## Reaching a set work function in WMoTe4 (single layer) by changing the biaxial strain in its plane

The question is at which biaxial strain in its plane the work function of WMoTe4 (single layer) reaches 4.52 eV, within 0.01 eV. We answer it with PBEsol calculations in VASP 6.6.1. The settings we can actually compute are -1, 0, +1 and +2 %, and no others.

The first run, at 0 %, gives 4.45 eV. The value falls short, but one run gives no direction. At −1 % we get 4.37 eV.

A linear estimate through the last two runs points to about +0.9 %. We run the nearest setting, +1 %, and obtain 4.52 eV. That is within the tolerance, so the search stops here.